Which of 16 films that contain indium has an electron affinity of 3.409 eV, within 0.040 eV? To answer this, the candidates are calculated one at a time with HSE03 in VASP 6.6.1. These calculations start from structures relaxed with PBEsol.

Earlier calculations give the band gap for every candidate. They are listed below.

```
candidate               crystal structure                    film  band gap (eV)
Al2Ga2In2Sb3As3(10-10)                  –  7 Å, Sb at the surface          0.624
In3As2N(100)                         Imm2                   8.0 Å          1.253
AlIn2Sb2As(11-20)                    P3m1                   8.9 Å          1.313
GaIn2As3(100)                       I-4m2                   6.3 Å          0.643
GaIn2AsP2(11-20)                     P3m1                   8.2 Å          1.665
AlGaInAs3(10-10)                        –  7 Å, As at the surface          1.440
In3SbAsP(11-20)                      P3m1                   4.4 Å          1.926
YScInN3(010)                         Imm2                   7.0 Å          2.104
In3SbAs2(11-20)                      P3m1                   6.6 Å          0.682
In2AsP(110)                             –   9 Å, P at the surface          1.423
In2CS(11-20)                         P3m1                   5.7 Å          0.699
AlGaInP3(11-20)                      P3m1                   4.0 Å          2.490
Al2Ga2In2As3P3(10-10)                   –   7 Å, P at the surface          1.759
ScAlInN3(11-20)                      P3m1                   9.4 Å          1.081
In2SbAs(110)                            –  9 Å, Sb at the surface          1.109
Al4InP5(11-20)                        R3m                   7.8 Å          1.872
```

Earlier work on films that contain indium gives a rule. A larger band gap mostly means a smaller electron affinity. The search follows this rule.

GaIn2As3(100) is the first candidate. Its electron affinity is 4.493 eV.

Since this is too high, Al2Ga2In2As3P3(10-10) is chosen next. Its band gap, 1.759 eV, is larger. It gives 3.849 eV.

The result is too high. The next candidate is YScInN3(010), with a larger band gap of 2.104 eV. It gives 2.192 eV.

A straight line through the last two results puts the target at a band gap of about 1.851 eV. Of the candidates left, Al4InP5(11-20) comes nearest, at 1.872 eV. It gives 4.129 eV.

A linear estimate from the last two results places the target near a band gap of 1.958 eV. The closest remaining candidate is In3SbAsP(11-20) (1.926 eV). It gives 3.433 eV.

This crystal fits. Five runs were made in all.